**Search over biaxial strain in the (001) plane for a target density in Li2O (antifluorite)**

At which biaxial strain in the (001) plane does Li2O (antifluorite) attain a density of 2.108 g/cm³, within 0.006 g/cm³? The question was addressed by a series of PBEsol calculations in ABINIT. Runs can be carried out at -3, -2, -1 and 0 % and at no other settings.

The first run, at 0 %, gave 2.070 g/cm³. It is known that stretching a crystal usually lowers its density. Because the current value is too low, -2 % was chosen next, and it yielded 2.146 g/cm³.

Joining the last two results by a straight line puts the target at roughly -1.0 %. At -1 %, the nearest available setting, the result was 2.108 g/cm³. This lies within the tolerance, and the search was completed.